# Search among crystals that contain gallium for a set band gap

Target: a band gap of 1.948 eV, within 0.080 eV, for one of 13 crystals that contain gallium. Calculations are done one at a time with rev-vdW-DF2 in CP2K 2026.2. The table below gives the volume per atom of the candidates as found in earlier calculations.

| candidate | structure | volume per atom (Å³) |
|---|---|---|
| GaInSbP | R3m | 28.169 |
| Ga3AlAs4 | P3m1 | 23.755 |
| Ga2InN3 | Imm2 | 13.111 |
| GaIn2P3 | Imm2 | 24.430 |
| Ga5Sb2As3 | Cm | 26.212 |
| AlGaAsN | P3m1 | 17.106 |
| BaGa2 | P6/mmm | 29.022 |
| Ga3CuAs2Se2 | P-4m2 | 23.268 |
| Nb3AlGa2N8 | Pm | 13.938 |
| GaAlN2 | P-4m2 | 11.189 |
| Al2Ga3InN6 | P31m | 11.978 |
| GaInAsP | Pmm2 | 25.064 |
| YGa2N3 | Immm | 11.592 |

Among crystals that contain gallium, a larger volume per atom mostly goes with a smaller band gap, according to earlier results. The choice follows this.

First candidate: GaIn2P3, with a band gap of 0.516 eV. To bring the value up, Ga2InN3 is chosen (volume per atom 13.111 Å³, smaller). Result: 0.478 eV. The rule of thumb fails for Ga2InN3: its result lies further off. The volume per atom is only a rough guide. To bring the value up, GaAlN2 is chosen (volume per atom 11.189 Å³, smaller). Result: 2.655 eV. A straight line through the last two results puts the target at a volume per atom of about 11.813 Å³. Nearest among those left is Al2Ga3InN6 (11.978 Å³), which gives 1.916 eV. It meets the target of 1.948 eV. This is the crystal sought.